Determination of the share of Mg replaced by Cd at which MgTe (R3m) attains a target lattice parameter b

The aim was to find the share of Mg replaced by Cd for which the lattice parameter b of MgTe (R3m) equals 4.622 Å to within 0.003 Å. To this end, HSE06 calculations were run with the unnamed plane-wave code. Only the settings 0, 16.7, 66.7, 83.3 and 100 % can be used for the runs.

At 0 %, a value of 4.575 Å was obtained in the first run.
A value below the target was obtained in the first run, which used a setting at one end of the range. The search is therefore continued on the one remaining side, with 16.7 %. The result is 4.589 Å.
A straight line through the last two runs reaches the target at about 56 %. The nearest available setting, 66.7 %, was used next and gave 4.621 Å.
The tolerance is met, and the search is concluded with three runs in total.